### Crystals of space group P1: selection by formation energy

Among 17 crystals of space group P1, a crystal with a formation energy of -2.64 eV/atom, to within 0.10 eV/atom, was sought. Candidates were calculated one after another with r2SCAN, using the unnamed plane-wave code.

The following table gives the mean atomic mass of each candidate, which was known before the search began.

```json
[
  {"candidate": "Co2Ni2SiGe3", "mean atomic mass (u)": 60.15},
  {"candidate": "Be4Se3S5", "mean atomic mass (u)": 36.11},
  {"candidate": "YSc2Al2InN6", "mean atomic mass (u)": 35.97},
  {"candidate": "Si3GeO8", "mean atomic mass (u)": 23.74},
  {"candidate": "Zn4Cd8Te4Se5S3", "mean atomic mass (u)": 90.09},
  {"candidate": "SiO2", "mean atomic mass (u)": 20.03},
  {"candidate": "GaIn5As2P4", "mean atomic mass (u)": 76.46},
  {"candidate": "AlGaIn2Se4S2", "mean atomic mass (u)": 70.63},
  {"candidate": "Al8AgAu4Pt3", "mean atomic mass (u)": 106.05},
  {"candidate": "Mg2Cd2HgTe2Se3", "mean atomic mass (u)": 96.61},
  {"candidate": "GeSn2TeSe3", "mean atomic mass (u)": 96.37},
  {"candidate": "AlGaCu2SeS3", "mean atomic mass (u)": 49.87},
  {"candidate": "Cu5SbAsO10", "mean atomic mass (u)": 39.67},
  {"candidate": "Mg2GeSnAsP3", "mean atomic mass (u)": 50.97},
  {"candidate": "TiSiSnO6", "mean atomic mass (u)": 32.30},
  {"candidate": "In4As2PN", "mean atomic mass (u)": 81.76},
  {"candidate": "Al3Co8Si5", "mean atomic mass (u)": 43.30}
]
```

The choice of candidates was guided by earlier results for crystals of space group P1, in which the formation energy was mostly higher where the mean atomic mass was higher. For GeSn2TeSe3, the first candidate, the calculated formation energy was -0.25 eV/atom. To lower the result, a candidate with a lower mean atomic mass was selected, namely Si3GeO8 (23.74 u). It gave -2.65 eV/atom. This crystal satisfied the requirement of -2.64 eV/atom, and the search closed after two runs.